Here we look for a crystal among 14 crystals of space group I2_12_12_1 that contain phosphorus with a formation energy of -0.0975 eV/atom, within 0.0100 eV/atom, calculating the formation energy with PBEsol in GPAW candidate by candidate. Here are the candidates together with their volume per atom, as found in earlier calculations.

| candidate | volume per atom (Å³) |
|---|---|
| ZnPbSbP | 27.514 |
| BeGeAsP | 18.516 |
| MgPbAsP | 27.460 |
| ZnGeAsP | 21.046 |
| AlIn3P4 | 23.954 |
| ZnSnBiP | 27.491 |
| ZnGeSbP | 23.603 |
| CdSnAsP | 26.362 |
| AlGa3As2P2 | 21.766 |
| In4As3P | 27.334 |
| ZnSiAsP | 20.012 |
| ZnSnSbP | 26.270 |
| MgGeAsP | 23.284 |
| MgSnAsP | 26.073 |

For crystals of space group I2_12_12_1 that contain phosphorus, earlier results point to a simple pattern: the volume per atom and the formation energy tend to rise together. A larger volume per atom mostly means a higher formation energy, and the choice follows from that.

A first calculation for AlIn3P4 yields a formation energy of -0.3070 eV/atom. That is too low, so the next candidate has a larger volume per atom: ZnPbSbP, with 27.514 Å³. It gives 0.0814 eV/atom. From a straight line through the last two points, the target corresponds to a volume per atom of roughly 25.874 Å³. Among the remaining crystals, MgSnAsP with 26.073 Å³ comes closest. It gives -0.2842 eV/atom. A linear estimate from the last two results points to a volume per atom of about 26.809 Å³. CdSnAsP, at 26.362 Å³, is the nearest of those left, and its result is -0.0913 eV/atom. That matches -0.0975 eV/atom within the tolerance, so this crystal is the one sought, found after four runs.